# Search among crystals of two elements for a given formation energy

Which of 10 crystals of two elements has a formation energy of −0.254 eV/atom within 0.040 eV/atom is determined by PBE+D4 calculations in the unnamed code, one candidate at a time.

From earlier calculations, the candidates have the following volumes per atom.

| candidate | volume per atom (Å³) |
|---|---|
| CoGe (C2/m) | 12.95 |
| TiCo (CsCl type) | 12.99 |
| MgSe (zinc blende) | 26.17 |
| CdSe (rock salt) | 22.63 |
| KCl (zinc blende) | 43.14 |
| NiGe (Pnma) | 13.36 |
| BeI2 (Ibam) | 33.23 |
| TiSi2 (Cmcm) | 13.87 |
| PbSe (Cmcm) | 28.06 |
| TaC (rock salt) | 11.06 |

The choice is guided by earlier results for crystals of two elements: where the volume per atom is larger, the formation energy is mostly lower.

We start with MgSe, which gives −1.265 eV/atom. The value is below the target. A candidate with a smaller volume per atom, CoGe at 12.95 Å³, gives −0.274 eV/atom. This is within tolerance of the target, −0.254 eV/atom, so this crystal is the one sought. The search took two runs.